Search over thickness of a film with (11-20) faces for a wanted ionisation energy of MgZnSe2 (R3m)

Here the thickness of a film with (11-20) faces is varied until the calculated ionisation energy of MgZnSe2 (R3m) lies within 0.008 eV of 6.002 eV. All runs use LDA in CP2K. These calculations start from structures relaxed in a preceding step with PBE. Calculations are limited to a fixed set of settings, namely 4.1, 8.3, 12.4 and 16.6 Å.

The search begins at 8.3 Å, where the calculation gives 6.064 eV. Because the result is too high and one run cannot tell which way to go, 12.4 Å is tried as a second setting, giving 6.005 eV. The value is close enough to the target, and the workflow ends the search at this point.